Among 8 crystals that contain titanium, we look for one with a formation energy of -0.175 eV/atom within 0.020 eV/atom, calculating the formation energy with PET-OMat-S in UPET 0.3.1 for one candidate at a time. Previous calculations already determine the mean nearest-neighbour distance for every candidate, which the table summarises.

| candidate | mean nearest-neighbour distance (Å) |
|---|---|
| TiCoGe2 (Pmn2_1) | 2.48 |
| Ti4AlGeC2 (P-6m2) | 2.29 |
| TiAl3Ni2 (P4/mmm) | 2.55 |
| TiIn (P4/mmm) | 3.00 |
| Hf2TiVMo8 (P-4m2) | 2.78 |
| TiCrSe2 (P-3m1) | 2.61 |
| TiTa3Si6Ge2 (C2) | 2.58 |
| LiTiFePt (F-43m) | 2.59 |

Earlier results for crystals that contain titanium show that those with a larger mean nearest-neighbour distance mostly have a higher formation energy. This guides the choice of candidates. We calculate TiAl3Ni2 first and obtain -0.587 eV/atom. We continue with TiIn, whose mean nearest-neighbour distance is larger at 3.00 Å, because the last result is too low. This yields -0.163 eV/atom. The value lies within the tolerance, so this is the crystal in question and no further candidates need checking.